Our goal is a crystal with a formation energy of -3.16 eV/atom, within 0.10 eV/atom, chosen from 11 crystals of space group R3. The calculations use PBEsol in VASP 6.6.1, and we run them for one candidate at a time.

The table below lists the volume per atom of each candidate, known from earlier calculations.

| candidate | volume per atom (Å³) |
|---|---|
| Al4Pt3Ir | 14.320 |
| SiBPN4 | 11.812 |
| LiTa2CuO6 | 10.735 |
| Ti3MoGe4 | 15.584 |
| Na3LiNb4O12 | 11.665 |
| LiInSn2O6 | 11.979 |
| MnCo3Ge3Pb | 13.690 |
| Sc4Al3GaO12 | 10.211 |
| MnFeBiSbO6 | 11.758 |
| AgAu3Sn4 | 21.356 |
| Al2RuBiO6 | 10.442 |

Among crystals of space group R3, a larger volume per atom mostly goes together with a higher formation energy, as earlier results show. This gives us a useful hint for choosing the next candidate.

Our first choice is Al4Pt3Ir, and the calculation gives -0.97 eV/atom. The result is above the target. Moving to a smaller volume per atom leads to Sc4Al3GaO12, whose volume per atom is 10.211 Å³. The calculation gives -3.17 eV/atom. We can stop here: this crystal meets the target of -3.16 eV/atom.